### Searching over pressure for a target mean nearest-neighbour distance in NiSb2O6 (P-31m)

Our question: at what pressure does the mean nearest-neighbour distance of NiSb2O6 (P-31m) reach 2.0213 Å, within 0.0009 Å? We answer it with PET-OMat-S calculations in UPET. The answer must come from the settings we can actually run. Those are 0, 1.5, 3, 4.5 and 6 GPa, and only those.

Our starting point is 0 GPa. There the value is 2.0345 Å.

So far the value is too high. Since pressure usually brings the atoms closer together, the search moves to 1.5 GPa. That run gives 2.0298 Å.

A linear estimate from the last two runs puts the target near 4.2 GPa. We take the closest setting we have, 4.5 GPa. The result is 2.0209 Å.

That is within the tolerance, so the search ends.